## Strain along [100] under uniaxial stress as a route to a target mean nearest-neighbour distance in HfTi2N3 (Immm)

At which strain along [100] under uniaxial stress does the mean nearest-neighbour distance of HfTi2N3 (Immm) reach 2.1416 Å, within 0.0010 Å? Calculations with PBE in VASP 6.6.1 answer this. A run can be set up at -2.4, -1.2, 0, +1.2 and +2.4 %, but not at any other setting.

The search starts at 0 %. The result is 2.1480 Å. So far the result is too high. It is known that stretching a crystal usually moves its atoms apart. This points to -1.2 % as the next setting, which gives 2.1418 Å. That lies within the tolerance around the target of 2.1416 Å. The search stops here.